### Biaxial strain in the (010) plane as a control parameter for the mean nearest-neighbour distance of PdPt3SiGe3 (Pm)

At which biaxial strain in the (010) plane does the mean nearest-neighbour distance of PdPt3SiGe3 (Pm) come to 2.4827 Å, within 0.0010 Å? This is determined from PBEsol calculations carried out in GPAW. The available runs are restricted to -1.6, -0.8, 0, +0.8 and +1.6 %, and no intermediate settings can be computed.

At 0 %, the first calculation yields 2.4713 Å.

The current value is too low. It is known that stretching a crystal usually moves its atoms apart. The search therefore moves to +1.6 %, which yields 2.4823 Å.

With this result inside the tolerance, the search ends.